The question now is at which share of Ga replaced by Al the maximum zone-centre vibration frequency of GaSb (zinc blende) reaches 326.69 cm⁻¹, to within 2.00 cm⁻¹. I answer it with PET-OMAD-S calculations in UPET. Keep in mind that the only settings I am able to compute are 0, 25, 50, 75 and 100 %.

At 50 % I obtain 322.19 cm⁻¹.

This falls short of the target. To see which way the value moves, I add a run at 0 % and get 214.14 cm⁻¹.

The last step went the wrong way, so I try 75 %, on the other side. It gives 327.72 cm⁻¹.

This is close enough to the target of 326.69 cm⁻¹, and the search ends after three runs.